**Dependence of the density of ZnHgSnS4 (I-4) on share of S replaced by Se**

Sought: the share of S replaced by Se that gives ZnHgSnS4 (I-4) a density of 5.8 g/cm³ ± 0.1 g/cm³. Method: PET-OMAD-S. Program: UPET. Calculations are available only at 0, 25, 50, 75 and 100 %.

The first run, at 0 %, gives 5.1 g/cm³. The value from the first run, taken at the outermost setting, was too low. This left one side of the range open, and 25 % was tried next, with the result 5.4 g/cm³. A straight line through the last two runs reaches the target at about 58 %. The nearest available setting is 50 %, which gives 5.7 g/cm³. This satisfies the tolerance for the target value 5.8 g/cm³, and the search ends after three runs.